### Finding the strain along [010] under uniaxial stress that gives KTlO (C2/m) a wanted density

Our aim is to tune the strain along [010] under uniaxial stress until the density of KTlO (C2/m) equals 6.29 g/cm³ within 0.01 g/cm³, with every step computed using PBEsol in VASP. A run is possible at each of -3.6, -2.4, -1.2 and 0 %, and these are the only settings we can use.

The first run, at 0 %, gives 6.25 g/cm³.

The result up to this point is too low. It is known that stretching a crystal usually lowers its density, so the setting has to be shifted accordingly, and with -1.2 % the calculation gives 6.29 g/cm³. With this result inside the tolerance, the search stops, having taken two runs in total.